At which biaxial strain in the (0001) plane does the volume per atom of AlGa3In2As6 (P3m1) equal 24.91 Å³, within 0.03 Å³? The question is answered by PBEsol calculations in VASP. Runs are restricted to the settings -0.5, 0, +0.5 and +1 %.

Starting at 0 %, the calculation gives 24.55 Å³.
At this stage the result was too low. It is known that stretching a crystal usually gives it more volume. Accordingly, the search moved to +0.5 %, where the calculated value was 24.73 Å³.
A straight line through the last two runs reaches the target at about +1.00 %. The nearest available setting, +1 %, gives 24.91 Å³.
This result lies within the tolerance, and the search ended.